# Identification of a crystal with a specified band gap among crystals that contain yttrium

A band gap of 1.079 eV, within 0.090 eV, is to be found among 13 crystals that contain yttrium. Calculations with r2SCAN in the unnamed code are carried out for one candidate at a time. Values of the volume per atom are available from earlier calculations for all candidates and are summarised in the following table.

| candidate | structure | volume per atom (Å³) |
|---|---|---|
| YGa2 | P6/mmm | 20.83 |
| Y2Al2InN5 | R3m | 11.69 |
| Y2AlSi2 | Immm | 20.37 |
| YInN2 | P4/mmm | 13.76 |
| Y3Mg2Zn | P-3m1 | 25.88 |
| YAl2GaN4 | I4/mmm | 10.56 |
| YScN2 | Pmmn | 13.04 |
| YGa4N5 | C2/m | 10.56 |
| YBiTeO2 | I4mm | 19.70 |
| YSc3AlGaN6 | C2 | 11.36 |
| Y2ZnPt | P4/mmm | 21.88 |
| La2YScO6 | P2_1/c | 14.29 |
| LuYP4C4 | P4/m | 15.55 |

In earlier results for crystals that contain yttrium, the band gap mostly falls as the volume per atom rises, a larger volume per atom going with a smaller band gap. This trend guides the selection.

The first candidate is YAl2GaN4, for which a band gap of 2.292 eV is obtained. This result is too high, so a crystal with a larger volume per atom is taken next: LuYP4C4, with a volume per atom of 15.55 Å³. It gives 0.000 eV. If the last two results are joined by a straight line, the target corresponds to a volume per atom of about 13.20 Å³. Among the remaining crystals, YScN2, at 13.04 Å³, lies nearest. It yields 0.448 eV. Since the value falls short of the target, a candidate with a smaller volume per atom is chosen, namely YSc3AlGaN6 (11.36 Å³). The calculation yields 1.377 eV. A straight line through the last two results places the target at a volume per atom of about 11.90 Å³. Of the candidates left, Y2Al2InN5 comes nearest, with 11.69 Å³, and it gives 1.063 eV. Since this value lies within the tolerance, the crystal is identified as the one that was sought, five runs having been made in all.